The aim here is to identify, among 12 crystals of four elements, a crystal whose density equals 8.81 g/cm³ within 0.20 g/cm³. Candidates are calculated one after another with PBEsol in the unnamed plane-wave code. Each candidate is listed below with its mean atomic mass, which does not need to be calculated.

```
candidate,mean atomic mass (u)
Hf3Ge3N4O6 (Amm2),56.59
ScZrAg3Hg3 (Pm),132.69
MgZn3Te2Se2 (P3m1),79.20
Sr4Ca2Li3Pt3 (P1),86.39
ZrVSiC (R3m),45.57
FeTeO4F (C2/c),38.06
Ga2InAs2P (P3m1),72.51
RbKAl2F8 (Cmmm),27.54
Ti2W2SiGe (P4mm),94.02
NaLuRhSb (P-42m),105.66
Al2CuAgS4 (I-42m),44.20
BaSr3CaO5 (Cm),52.03
```

Earlier results for crystals of four elements show that those with a higher mean atomic mass mostly have a higher density, and this guides the choice of candidates.

Ga2InAs2P is calculated first and gives 5.11 g/cm³. To raise the result, the search moves to a higher mean atomic mass, selecting NaLuRhSb (105.66 u). The value obtained is 8.68 g/cm³. With this value, the crystal meets the target of 8.81 g/cm³ and the search is complete after two runs.